Dependence of the mean nearest-neighbour distance of AlP (zinc blende) on the biaxial strain in the (111) plane

This section describes how I searched for the biaxial strain in the (111) plane at which the mean nearest-neighbour distance of AlP (zinc blende) equals 2.3601 Å within 0.0010 Å, with calculations at the PBEsol level in GPAW. Only -1.6, -0.8, 0, +0.8 and +1.6 % can be used as settings.

The first run, at 0 %, gives 2.3715 Å. The value so far is too high. Since stretching a crystal usually moves its atoms apart, I moved to −0.8 %, which gave 2.3601 Å. That is close enough to the target of 2.3601 Å, and no further runs were needed.